Search over share of Sb replaced by As for AlSb (zinc blende), target shear modulus 29.6 GPa within 0.5 GPa, using PBEsol in Quantum ESPRESSO. Settings other than 0, 25, 50, 75 and 100 % cannot be run.

Run 1, at 75 %, gives 36.3 GPa. The result is too high. To find the direction, a run at 100 % follows: 39.7 GPa. By a linear estimate the target lies at about 26 %. Next run at 25 %, the nearest setting: 31.4 GPa. The last two points, joined by a straight line, give about 9 %. Closest available is 0 %, giving 29.3 GPa. 0 % meets the target: 29.3 GPa, against 29.6 GPa, after four runs.